The question is at which pressure the elastic constant C12 of PbF2 (fluorite) reaches 141 GPa, within 5 GPa. I answer it with PET-OMAD-S calculations in UPET. Keep in mind that the setup allows 5, 10, 15 and 20 GPa and nothing else.

The first run, at 20 GPa, gives 155 GPa. The first run was made at an extreme of the available settings, and the value obtained was too high. Only the settings on one side therefore remain, and 15 GPa is taken next. It gives 128 GPa. Although 141 GPa falls between the results for the neighbouring settings 15 GPa and 20 GPa, neither of them comes within the tolerance, so the search ends without a match. Of the two, 15 GPa comes closest with 128 GPa, and interpolating linearly between them puts the target near 17.4 GPa.